For Ta5Nb (P2/m), the biaxial strain in the (001) plane is sought at which the density equals 15.63 g/cm³ within a tolerance of 0.01 g/cm³. The density is calculated with PBEsol using VASP. Calculations are available only at 0, +0.5, +1 and +1.5 %.

The first run, at +1.5 %, gives 15.44 g/cm³. The value obtained so far is too low. Since stretching a crystal usually lowers its density, the next setting is +1 %, which gives 15.50 g/cm³. A straight line through the two most recent results suggests the target near -0.08 %. The closest available setting is at 0 %, and there the value is 15.63 g/cm³. The result meets the target of 15.63 g/cm³ within the tolerance, so the search stops after three runs.